Minimum direct gap across crystals that contain cadmium and the search for a target value

We want to find, among 9 crystals that contain cadmium, one with a minimum direct gap of 0.492 eV, give or take 0.080 eV. I calculate the minimum direct gap with TPSS in VASP 6.6.1 for one candidate after the other. The structures used here come from an earlier relaxation with PBE, not with the method used for these values.

We already know the mean atomic mass of all the candidates. They are listed here:

```
candidate,structure,mean atomic mass (u)
Cs2CdFeGe6N6,Fm-3m,59.6
V2Cd2O7,C2/m,39.9
MgCdSn2O6,R3,47.0
CdPbCl4,P4/mmm,76.9
CdSnO3,R-3,55.8
MgZn2CdO4,P-42m,41.4
Cd3Te2Se,P3m1,111.9
BeCdHgTe3,P3m1,117.5
Zn3CdTe4,R3m,102.4
```

The choice was guided by earlier results for crystals that contain cadmium, where those with a higher mean atomic mass mostly had a smaller minimum direct gap.

I started with Cs2CdFeGe6N6, which gave 1.773 eV. That is too high, so the next candidate has a higher mean atomic mass: Zn3CdTe4, with 102.4 u. It gave 0.956 eV. Too high, so the search moved to a higher mean atomic mass. The next candidate, BeCdHgTe3 with 117.5 u, gave 0.552 eV. Since that is close enough to 0.492 eV, this crystal is the one the search was meant to find, and the search ends after three runs.